Exercise: choosing from crystals that contain sulfur by Debye temperature

The target was a Debye temperature of 332 K, with a tolerance of 9 K, and the candidates were 12 crystals that contain sulfur. Each run used r2SCAN in VASP and covered a single candidate.

The mean atomic mass of each candidate was already known and was listed in the table below.

| candidate | structure | mean atomic mass (u) |
|---|---|---|
| ZrSiS | P4/nmm | 50.46 |
| Ag2HgSiTe3S | Cm | 107.41 |
| PtS | rock salt | 113.57 |
| MgS | P6_3mc | 28.18 |
| Cs8TeSeS2 | C2/m | 111.16 |
| Mg3SeS2 | Imm2 | 36.00 |
| Cd2TeS | I-42d | 96.12 |
| K3SF | Pm-3m | 33.67 |
| Mg3HgSeS3 | P3m1 | 56.08 |
| Pb3SeS2 | P-3m1 | 127.45 |
| ZnS | zinc blende | 48.72 |
| Cs2AlGaS4 | C2 | 61.35 |

For crystals that contain sulfur, earlier results indicated that a higher mean atomic mass mostly went with a lower Debye temperature. We used this to choose among the candidates.

The search started with Ag2HgSiTe3S. Its Debye temperature was 154 K. Since the value was below the target, the search moved to a lower mean atomic mass with Mg3HgSeS3, at 56.08 u, which gave 253 K. The last value fell short of the target, so Mg3SeS2, with its lower mean atomic mass of 36.00 u, was calculated next, giving 332 K. The value was close enough to 332 K, and the search stopped with this crystal.